Goal: a formation energy of 0.78 eV/atom, within 0.10 eV/atom, among 12 crystals that contain tungsten. Method: r2SCAN in GPAW 26.7.0, applied to one candidate after another. We already know the mean atomic mass of every candidate. It is listed below:

| candidate | structure | mean atomic mass (u) |
|---|---|---|
| WPb2 | P6_222 | 199.41 |
| Ti4Ta2WMoSi8 | Amm2 | 66.11 |
| VWO5 | Pmn2_1 | 44.97 |
| AlW | P3m1 | 105.41 |
| Ta6WSi7 | C2/m | 104.72 |
| WSb2 | Pa-3 | 142.45 |
| Cs2WCl6 | Fm-3m | 73.60 |
| WSi2 | fluorite | 80.00 |
| NbAl10W | P312 | 45.55 |
| Zr3NbWMoN6 | Cm | 60.87 |
| W3Si4Ge2 | C2/m | 89.90 |
| V2WMo | Heusler | 95.42 |

Among crystals that contain tungsten, a higher mean atomic mass mostly goes with a higher formation energy. Earlier results show this. It guides which candidate to try next.

First candidate: W3Si4Ge2, with a formation energy of −0.15 eV/atom. Too low. The next choice is WSb2, whose mean atomic mass is higher, at 142.45 u. Its result is 0.83 eV/atom. This is the crystal we were looking for. Its result matches the target, 0.78 eV/atom.